We search 10 crystals that contain sodium for an effective hole mass of 0.238 mₑ, within 0.050 mₑ, calculating one candidate at a time with MS2 in GPAW.

Earlier calculations give the band gap of each candidate:

\begin{tabular}{lrr}
\hline
candidate & structure & band gap (eV) \\
\hline
NaCl & rock salt & 5.964 \\
Na3LiH4 & Pm-3m & 4.016 \\
Na4H3I & Pm-3m & 3.434 \\
Na2LiInP2 & P-4m2 & 0.958 \\
NaH & rock salt & 4.320 \\
NaI & rock salt & 4.488 \\
NaCNO & R3m & 4.820 \\
Na2InCuP2 & P-4m2 & 0.434 \\
NaBr & rock salt & 5.000 \\
NaLi2P & Heusler & 1.922 \\
\hline
\end{tabular}

Previous work on crystals that contain sodium shows that their band gaps and effective hole masses mostly increase together, which guides the selection.

The calculation for NaCl, the first candidate, gives 1.346 mₑ.

The result is above the target. We turn to NaLi2P, whose band gap is smaller at 1.922 eV, and obtain 0.404 mₑ.

The last two results, joined by a straight line, reach the target at a band gap of about 1.210 eV. Next comes Na2LiInP2, the closest left at 0.958 eV, which gives 0.305 mₑ.

Too high. The next candidate should have a smaller band gap, so we take Na2InCuP2 (0.434 eV). Its result is 0.231 mₑ.

The search ends with Na2InCuP2: its value of 0.231 mₑ meets the target.